# Finding the pressure that gives Kr (fcc) the wanted refractive index at 193 nm

The task was to determine the pressure that brings the refractive index at 193 nm of Kr (fcc) to 1.712 within 0.020. I used r2SCAN in VASP for this. All structures had first been relaxed with HSE06+D3, and the calculations were made on those. The calculations can only be carried out at 0, 2, 4, 6 and 8 GPa, so the answer is limited to these settings.

The starting point was 0 GPa, where the result was 1.474. 2 GPa was tried next, because the first run, made at the end of the range of settings, gave a value that was too low and left candidates on one side only. It gave 1.645.

This was a step in the right direction but not a sufficient one, so I went on to 4 GPa. It gave 1.715. The target is therefore reached at 4 GPa, where the value is 1.715. This required three runs. Between the runs, exactly 1.712 would lie at about 3.91 GPa, by interpolation.